### A screen of films with (110) faces by electron affinity

Among 11 films with (110) faces, we seek one whose electron affinity is 3.99 eV within 0.10 eV, calculating candidates one by one with PBE in GPAW. Before these calculations, the geometries were relaxed with LDA. Earlier calculations provide the band gap of all candidates, as summarized below.

| candidate | crystal structure | film | band gap (eV) |
|---|---|---|---|
| CsTl2Cl3(110) | – | 8 Å, Tl at the surface | 2.3 |
| In3AsP2(110) | – | 12 Å, As at the surface | 1.1 |
| CsAg2Cl3(110) | – | 8 Å, Ag at the surface | 0.7 |
| InP(110) | – | 12 Å, P at the surface | 1.2 |
| Sn(110) | diamond | 11.8 Å, H-capped | 0.5 |
| CsCl(110) | CsCl type | 14.0 Å | 4.6 |
| MgO(110) | zinc blende | 11.2 Å | 3.0 |
| CdO(110) | zinc blende | 7.1 Å | 0.6 |
| In4Se3(110) | Pnnm | 9.3 Å | 0.2 |
| ScAlN2(110) | P4/mmm | 6.4 Å | 1.3 |
| In3SbP2(110) | – | 12 Å, Sb at the surface | 0.4 |

The choice is guided by earlier results for films with (110) faces: in these, a larger band gap mostly comes with a smaller electron affinity.

Calculation starts with In4Se3(110), whose electron affinity comes out at 4.26 eV. This is too high, so a crystal with a larger band gap is next: Sn(110), with 0.5 eV. It gives 3.97 eV. With this result the crystal sought is found, and no further candidates are examined.